# Locating the biaxial strain in the (010) plane at which YGa4InN6 (Cm) attains a required band gap

This section describes a search for the biaxial strain in the (010) plane at which the calculated band gap of YGa4InN6 (Cm) equals 1.042 eV within 0.020 eV. All runs used PBE as implemented in CP2K. Runs are available at 0, +1.2, +2.4 and +3.6 % and at no other settings.

The initial setting of 0 % results in 1.357 eV.
Since the first run was made at an extreme setting and the value obtained was too high, the remaining settings all lie on one side. Of these, +2.4 % is the next, and it gives 1.210 eV.
The last step went in the right direction but not far enough, so the next run was made further on, at +3.6 %. It gives 1.046 eV.
As this falls within the tolerance, the search stops, having taken three runs in total.

All runs described above are summarised below, in the order in which they were performed.

| strain (%) | band gap (eV) |
|---|---|
| 0 | 1.357 |
| 2.4 | 1.210 |
| 3.6 | 1.046 |